At which pressure does the maximum zone-centre phonon frequency without LO shift of Zr2N2O (I4/mmm) reach 766.15 cm⁻¹, within 2.00 cm⁻¹? We answer this with PBEsol calculations in Quantum ESPRESSO. Calculations are available only at 0, 1.5, 3 and 4.5 GPa.

Starting at 0 GPa gives 752.75 cm⁻¹. The first run, at an extreme setting, gave a value too low, so only settings on one side remain. 1.5 GPa is next and gives 765.72 cm⁻¹. This meets the target of 766.15 cm⁻¹ within tolerance, ending the search after two runs.